Which of 14 crystals that contain sulfur has a maximum zone-centre phonon frequency without LO shift of 484.3 cm⁻¹, within 10.0 cm⁻¹? The maximum zone-centre phonon frequency without LO shift is calculated with vdW-DF-cx in SIESTA for one candidate at a time.

Previously calculated mean nearest-neighbour distances of the candidates are as follows.

| candidate | structure | mean nearest-neighbour distance (Å) |
|---|---|---|
| ScInSiS | P3m1 | 2.5758 |
| V3Cu2TeS6 | P-62m | 2.3462 |
| ScInCS | P3m1 | 2.2212 |
| MoTeS | R3m | 2.5362 |
| ZrS2 | fluorite | 2.6947 |
| KTaS3 | R3c | 2.4628 |
| K2S | antifluorite | 3.2043 |
| LaBiS2O | P4/nmm | 2.5436 |
| CrWSe2S2 | P3m1 | 2.4079 |
| GeSnS2 | Cmc2_1 | 2.5296 |
| GePbSeS | R3m | 2.8319 |
| MgZnSeS | P3m1 | 2.4162 |
| TaAgS3 | R3c | 2.3552 |
| Cd2HgSeS2 | P3m1 | 2.5779 |

Earlier results for crystals that contain sulfur show that those with a larger mean nearest-neighbour distance mostly have a lower maximum zone-centre phonon frequency without LO shift. This guides the choice of candidates.

First candidate: CrWSe2S2. Its maximum zone-centre phonon frequency without LO shift is 440.7 cm⁻¹. That is too low. Next comes a crystal with a smaller mean nearest-neighbour distance: V3Cu2TeS6, at 2.3462 Å. It gives 494.1 cm⁻¹. This crystal is the one sought. Search complete.